The question addressed was which of 10 crystals of space group P6_3/mmc that contain carbon would have a density of 5.792 g/cm³ with a tolerance of 0.400 g/cm³. Calculations with PET-OMAD-S in UPET 0.3.1 were performed on one candidate at a time. For all candidates, the mean atomic mass was available beforehand. The values are listed below.

| candidate | mean atomic mass (u) |
|---|---|
| ReC2 | 70 |
| Hf2InC | 121 |
| Ti2SnC | 57 |
| Nb4AlC3 | 54 |
| TiC | 30 |
| Ti3GeC2 | 40 |
| ZrC | 52 |
| AlW4C3 | 100 |
| AlW3C2 | 100 |
| Ti2Al3C4 | 25 |

In earlier results for crystals of space group P6_3/mmc that contain carbon, crystals whose mean atomic mass was higher mostly also had a higher density. Candidates were chosen with this in mind. For Hf2InC, the first candidate, the calculated density was 11.668 g/cm³. Being too high, the result led to the choice of ReC2, a crystal with a lower mean atomic mass of 70 u, which yielded 12.666 g/cm³. The result for ReC2 moved away from the target, contrary to the rule of thumb, which showed that the mean atomic mass was not the only factor. As the value exceeded the target, the next candidate was Ti2Al3C4, whose mean atomic mass was lower at 25 u. The result was 3.887 g/cm³. Being too low, the result led to the choice of Ti3GeC2, a crystal with a higher mean atomic mass of 40 u, which yielded 5.542 g/cm³. The crystal was therefore the one sought, and the search concluded.